The question is at which pressure the lattice parameter a of GeAs2Te2S2 (Cm) reaches 12.5144 Å, within 0.0700 Å. I answer it with PBEsol calculations in GPAW. Only the following settings can be run: 0, 2, 4 and 6 GPa.

Starting point: 0 GPa, with a result of 12.9290 Å.

The value so far is too high. Since pressure usually shortens the lattice parameters, I moved to 2 GPa, which gave 12.4916 Å.

That is within tolerance, so I stopped there.

If I interpolate between the runs, 12.5144 Å itself would fall at about 1.90 GPa.